One at a time, 12 point defects in crystals that contain scandium are calculated with PET-OMat-S in UPET until one reaches a defect formation energy of 1.769 eV, within 0.300 eV. Earlier calculations give the outward shift of the neighbours of each candidate:

| candidate | crystal structure | defect | mean outward shift of neighbours (Å) |
|---|---|---|---|
| ScAl2InN4 | P3m1 | In-on-Sc antisite, cell of 32 atoms | 0.061 |
| YScAl2N4 | P2/m | Al-on-Sc antisite, cell of 32 atoms | −0.083 |
| ScNbO4 | P2/c | Sc-on-Nb antisite, cell of 24 atoms | 0.082 |
| ScAl2GaN4 | Pm | N vacancy (next to 3 Al and 1 Ga), cell of 31 atoms | 0.041 |
| Sc3AlN4 | R-3m | N vacancy (next to 3 Al and 3 Sc), cell of 31 atoms | 0.076 |
| Y3ScAl4In4N12 | P3m1 | N vacancy (site 1 of 6), cell of 23 atoms | 0.040 |
| ScZn | CsCl type | Zn-on-Sc antisite, cell of 32 atoms | −0.049 |
| ScZrCu2 | P4/mmm | Zr vacancy, cell of 31 atoms | −0.013 |
| GdScSi2 | Amm2 | Si vacancy (site 2 of 2), cell of 27 atoms | −0.129 |
| ScAlN2 | P4/mmm | Sc vacancy, cell of 63 atoms | 0.045 |
| Y2ScAlN4 | R-3m | N vacancy (next to 3 Sc and 3 Y), cell of 31 atoms | 0.058 |
| ScInN2 | C2/m | Sc vacancy, cell of 31 atoms | 0.186 |

The choice draws on earlier results for point defects in crystals that contain scandium: there, a larger outward shift of the neighbours usually comes with a higher defect formation energy.

1. The first candidate is the N vacancy in Sc3AlN4, with a defect formation energy of 3.386 eV.
2. Above the target. Next is the N vacancy in Y3ScAl4In4N12, whose outward shift of the neighbours is smaller at 0.040 Å, giving 3.715 eV.
3. Against the rule of thumb, the N vacancy in Y3ScAl4In4N12 lands further from the target. The outward shift of the neighbours alone does not decide the outcome, and the search continues. Since the result lies above the target, the Zr vacancy in ScZrCu2 comes next, with a smaller outward shift of the neighbours of −0.013 Å. Its value is 1.810 eV.

This crystal is the one sought, and the search ends.